The question is which of 12 crystals that contain gallium has a band gap of 0.44 eV, within 0.10 eV. The band gap is calculated for one candidate at a time with r2SCAN in VASP. The table below lists the mean atomic mass, already known, for each candidate.

```
candidate   structure  mean atomic mass (u)
AlGa2InS6          R3                 47.36
Ga2In2SbP3         Cm                 72.97
GaSnPbH          P3m1                 99.16
Al3GaP4            Cc                 34.32
Al2GaInSb4        R3m                 90.69
GaPO4            Pnma                 27.45
GaInAsP            Pm                 72.61
V2GaBiO8          P-1                 42.38
Sc2GaInN4        C2/m                 41.31
GaIn3Sb4        Pm-3m                112.65
GaCuSe2          R-3m                 72.80
CsRbGa2S4          C2                 60.76
```

The choice draws on earlier results for crystals that contain gallium: those with a higher mean atomic mass mostly show a smaller band gap. Starting with AlGa2InS6, the calculation gives 1.49 eV. Too high. Next comes CsRbGa2S4, whose mean atomic mass is higher, at 60.76 u, and its result is 3.65 eV. The result for CsRbGa2S4 moved away from the target, against the rule of thumb, so the mean atomic mass is not all that counts. The search continues. With the result too high, GaIn3Sb4 is chosen for its higher mean atomic mass of 112.65 u. It yields 0.00 eV. Linear estimation from the last two results suggests a mean atomic mass of about 106.39 u. With 99.16 u, GaSnPbH is the nearest candidate left. It yields 0.00 eV. With the result too low, Al2GaInSb4 is chosen for its lower mean atomic mass of 90.69 u. It yields 0.36 eV. Here the search stops, since this crystal meets the target within the tolerance.